This memo reports a search for the strain along [110] under uniaxial stress at which PbS (rock salt) has a mean nearest-neighbour distance of 2.9973 Å, to within 0.0005 Å. All runs use PBE in VASP 6.6.1. Runs are available only at 0, +1.5, +3 and +4.5 %.

The first run, at +4.5 %, gives 2.9932 Å.
Run one was made at the end of the range and returned too low a value. That leaves settings on one side only. +3 % comes next and gives 2.9972 Å.
The result meets the target (2.9973 Å) within tolerance. Search complete.